For GaHgSeS (single layer), which biaxial strain in its plane brings the film height to 5.499 Å, within 0.008 Å? We calculate it with PET-OMat-S, using UPET. Only -1, 0, +1 and +2 % are possible settings for a run here.

The first calculation is at +1 %, and it gives 5.477 Å. That is too low. One run does not tell us which way to go, so we try +2 % next and get 5.434 Å. That made it worse. Going the other way, to 0 %, gives 5.518 Å. So the search ends without a match. 0 % and +1 % are adjacent settings that bracket 5.499 Å, but neither is close enough. Of the two, 0 % is closer, giving 5.518 Å. A linear estimate puts the crossing at about +0.5 %.